**Crystals of space group P-3m1 that contain nitrogen: search for a prescribed minimum optical phonon frequency**

The aim is to identify which of 15 crystals of space group P-3m1 that contain nitrogen has a minimum optical phonon frequency of 72.4 cm⁻¹, within 5.0 cm⁻¹. The minimum optical phonon frequency is calculated for one candidate at a time, using PBEsol in VASP 6.6.1. The table below lists the previously calculated mean nearest-neighbour distance for each of the candidates.

```
candidate  mean nearest-neighbour distance (Å)
Nb2CN                                   2.1989
Li6NCl3                                 2.2493
Hf3C2N                                  2.2672
YSc2N3                                  2.2872
Zr3C2N                                  2.3015
CaZn2N2                                 2.1582
ZrSi2N3                                 1.9984
LaSc2N3                                 2.3326
Li2SnN2                                 2.0941
Y3Sc2InN6                               2.3306
Ti3C2N                                  2.1215
Hf2TiC2N                                2.2263
ScAlN2                                  2.1260
Ti2TaC2N                                2.1497
Zr4Al2CN                                2.4435
```

Previous calculations on crystals of space group P-3m1 that contain nitrogen show a tendency for the minimum optical phonon frequency to be lower when the mean nearest-neighbour distance is larger. This tendency informs the choice of the next candidate. The search begins with Hf3C2N. Its minimum optical phonon frequency is calculated to be 105.9 cm⁻¹. Since the result exceeds the target, the next candidate should have a larger mean nearest-neighbour distance. LaSc2N3, at 2.3326 Å, is selected and yields 83.3 cm⁻¹. The value lies above the target. The search therefore moves to Zr4Al2CN, whose mean nearest-neighbour distance of 2.4435 Å is larger, and obtains 72.7 cm⁻¹. This is the crystal that was sought, and the search concludes here.